I looked for the pressure at which the lattice parameter c of MoP (WC type) comes to 3.152 Å, within 0.001 Å, using LDA in CP2K 2026.2. Runs are possible only at 0, 2.5, 5 and 10 GPa.

Starting at 0 GPa gives 3.158 Å. The value so far is too high. Since pressure usually shortens the lattice parameters, the next run was 5 GPa, which gave 3.146 Å.

The last two runs give a linear estimate of about 2.5 GPa. The next run is at 2.5 GPa, the nearest setting, and gives 3.152 Å. That is within the tolerance of the target, so the search ends here.